The question is at which strain along [001] under uniaxial stress the transverse strain of SnGeSiC (Pmn2_1) reaches 0.478 %, within 0.060 %. I answered it with LDA calculations in CP2K 2026.2. Runs are only possible at -2, -1, +1 and +2 %, so I'll stick to those.

First I tried +1 %. That gives -0.278 %.

The current value is too low. I went to -2 % because a crystal that is stretched in one direction usually shrinks across it, and that run returned 0.592 %.

Since -2 % and +1 % bracket the target, the next run was at -1 %, between the two. That gives 0.290 %.

So the search ends without a match. The neighbours -2 % and -1 % straddle 0.478 %, and neither is close enough. I would report -2 %, which gave 0.592 %, and note that a linear estimate places the target near -1.6 %.